Exercise: finding a wanted band gap among crystals of three elements

There are 11 candidates, all of them crystals of three elements. We want one with a band gap of 1.353 eV, accurate to 0.200 eV. The calculations use PBE0, run in PySCF. The geometries used here come from an earlier relaxation with PBEsol. The following table lists the mean atomic mass of each candidate, which is known beforehand.

| candidate | structure | mean atomic mass (u) |
|---|---|---|
| K2AgCl3 | P-3m1 | 48.7 |
| K2AuP | Cmcm | 76.5 |
| ScAlN2 | P3m1 | 25.0 |
| HgZnTe2 | P3m1 | 130.3 |
| Li2ICl | P3m1 | 44.1 |
| Ba3PbO | Pm-3m | 127.0 |
| K2AgBr3 | P-3m1 | 71.0 |
| K2AgI3 | P-3m1 | 94.5 |
| K2ICl | P4/mmm | 60.1 |
| YInN2 | P3m1 | 57.9 |
| B2PN | P3m1 | 16.7 |

Among crystals of three elements, a higher mean atomic mass mostly goes with a smaller band gap. This is known from earlier results. It helps us choose the next candidate. We start with K2AuP. The calculation gives 1.928 eV. Too high. Next comes K2AgI3, with a higher mean atomic mass of 94.5 u. It yields 4.053 eV. This is unexpected. The result for K2AgI3 is further from the target, although its mean atomic mass pointed the other way. Other factors besides the mean atomic mass must matter. We carry on. We are above the target. We therefore move to a higher mean atomic mass. The candidate HgZnTe2 has 130.3 u and gives 1.490 eV. The result agrees with the target 1.353 eV within the tolerance. The search ends with this crystal after three runs.